We go through 11 crystals of three elements one at a time, computing the Young's modulus with PBEsol in GPAW, until one lands within 10.00 GPa of 317.32 GPa.

Earlier calculations give the volume per atom for each candidate, listed in the table below.

```
candidate          volume per atom (Å³)
CsAlS2 (C2/c)                     29.98
NaBS2 (P2_1/c)                    24.90
K2PtF4 (P4/mmm)                   18.09
Zn3BeS4 (P3m1)                    18.01
Mg3BiAs (C2/m)                    24.37
Al4SbAs3 (Pmm2)                   24.40
GaFe2Co3 (P4/mmm)                 11.31
Al2CuPt (P-6m2)                   14.28
GeSn4C3 (P-43m)                   18.64
Mo2AsP (Pmm2)                     15.01
WMoSi4 (Cmmm)                     13.36
```

Among crystals of three elements, a larger volume per atom mostly goes with a lower Young's modulus, according to earlier results. The search uses this to pick candidates.

The calculation for Al4SbAs3, our first pick, gives 92.12 GPa.

The result lies below the target. Next is Mo2AsP, whose volume per atom is smaller (15.01 Å³), and it yields 313.53 GPa.

This crystal fits 317.32 GPa, so the search closes after two runs.